For ZrTeH2O6 (R-3), the question is at which pressure the volume per atom reaches 8.616 Å³, within 0.030 Å³. Calculations with r2SCAN in VASP 6.6.1 answer it one run at a time. It helps to keep in mind that the calculations cover just 0, 4, 8 and 16 GPa, and nothing beyond these settings.

At 0 GPa, the starting point, the result is 9.162 Å³. With the current result too high, physics offers a clear hint: pressure lowers the volume per atom. Following that hint, the search moves to 8 GPa, which gives 8.859 Å³. Following a straight line through the latest two runs leads to roughly 14.4 GPa. At 16 GPa, the closest setting, the value is 8.603 Å³. With this, the target of 8.616 Å³ is met within the tolerance, and no further runs are needed.

Here are the same runs again, set out in a table in the sequence in which they were done.

```
pressure (GPa)	volume per atom (Å³)
0	9.162
8	8.859
16	8.603
```